# Search of crystals of space group P4mm that contain nickel for a crystal of given Debye temperature

This brief looks among 13 crystals of space group P4mm that contain nickel for one with a Debye temperature of 482.17 K, with a tolerance of 5.00 K. Runs use MACE-MPA-0 in MACE 0.3.16, one candidate at a time. For each candidate, the volume per atom is already known from earlier calculations:

```
candidate   volume per atom (Å³)
MnFeCo3Ni3                 11.28
NbAlNiRu                   14.29
TiAlNiAg                   14.87
CoNiPtRu                   12.93
NiPd                       13.26
MnFeNi9Pt                  11.62
Co3NiPtRu5                 12.92
Al2NiCuRu2                 12.91
CoNi2Pt                    12.34
FeCo2Ni3                   11.12
MnFe7Ni5Ir                 11.67
Al3NiRhRu                  13.09
Mn5Co3NiPt                 12.72
```

Within crystals of space group P4mm that contain nickel, earlier results link a larger volume per atom to a lower Debye temperature in most cases. I let this steer the search.

First, Mn5Co3NiPt: 426.58 K. Since the value falls short, I move to a smaller volume per atom and choose MnFeNi9Pt (11.62 Å³). The result is 457.18 K. That is too low, so I turn to a crystal with a smaller volume per atom: FeCo2Ni3, at 11.12 Å³. It gives 483.52 K. It matches the target of 482.17 K, and I stop after three runs.